Goal: a uniaxial stress of -0.586 GPa for K2CO3 (P6_3/mmc), within 0.060 GPa, by choosing the strain along [0001] under uniaxial stress. Method: PBE, run in VASP. Only the settings -3, -1.5, +1.5 and +3 % are open to us.

The first run, at +3 %, gives 0.555 GPa. So far the value is too high. We know that more stretching needs more tensile stress. The search therefore moves to +1.5 %. The result is 0.282 GPa.

Draw a straight line through the last two results. It meets the target near -3.3 %. We run the nearest setting, -3 %, and get -0.594 GPa. The result is close enough to -0.586 GPa. The search is complete after three runs.

The table lists every run described above, in the order in which it was made.

| strain (%) | uniaxial stress (GPa) |
|---|---|
| 3 | 0.555 |
| 1.5 | 0.282 |
| -3 | -0.594 |